# Screening crystals that contain scandium for a specified density

The question was which of 9 crystals that contain scandium has a density of 5.0 g/cm³, within 0.2 g/cm³. The density was calculated with r2SCAN in the unnamed plane-wave code, for one candidate at a time. The candidates are listed below together with their mean atomic mass, known from before.

| candidate | structure | mean atomic mass (u) |
|---|---|---|
| Sc2Al4GaInO12 | P-1 | 28.72 |
| ScTaPb2O6 | Fm-3m | 73.63 |
| ScN | P4_2/mnm | 29.48 |
| ScGaO3 | P6_3/mmc | 32.54 |
| ScAlCuAgS4 | I-4 | 46.45 |
| Sc2TaVO8 | I-4 | 37.48 |
| Sc2S3 | C2/m | 37.22 |
| Sc2GaP3 | P-6m2 | 42.09 |
| ScIn3N4 | Pm-3m | 55.68 |

For crystals that contain scandium, a higher mean atomic mass has been found in earlier results to go mostly with a higher density. The choice was guided by this. The first candidate taken was ScIn3N4, and its density came out as 7.5 g/cm³. To bring the result down, Sc2TaVO8 was taken next, as its mean atomic mass of 37.48 u is lower. It gave 5.8 g/cm³. A straight line through the last two results puts the target at a mean atomic mass of about 28.92 u. Of the candidates left, Sc2Al4GaInO12 comes nearest (28.72 u), and it gave 4.6 g/cm³. From a straight line through the last two results, a mean atomic mass of about 31.64 u would be needed. ScGaO3, with 32.54 u, is the closest of those left and gave 4.9 g/cm³. This agrees with the target of 5.0 g/cm³ within the tolerance, and the search was concluded with this crystal. In total, four runs were made.